# Finding the strain along [1-100] under uniaxial stress at which Ti2AlC (P6_3/mmc) has the desired density

The task is to find the strain along [1-100] under uniaxial stress that gives Ti2AlC (P6_3/mmc) a density of 4.249 g/cm³ within 0.005 g/cm³. Each run is an LDA calculation in the unnamed plane-wave code. Calculations can only be done at -3, -2, -1 and 0 %.

The first run is at 0 % and gives 4.209 g/cm³. So far the value is too low. The next setting follows from the fact that stretching a crystal usually lowers its density, which points to -1 %. Its result is 4.236 g/cm³. That moved toward the target without reaching it, so the next run is at -2 %. It gives 4.263 g/cm³. The target of 4.249 g/cm³ lies between the results for the neighbouring settings -2 % and -1 %, but neither is within the tolerance. The closer one is -1 %, at 4.236 g/cm³. A straight line between the two results reaches the target at about -1.5 %.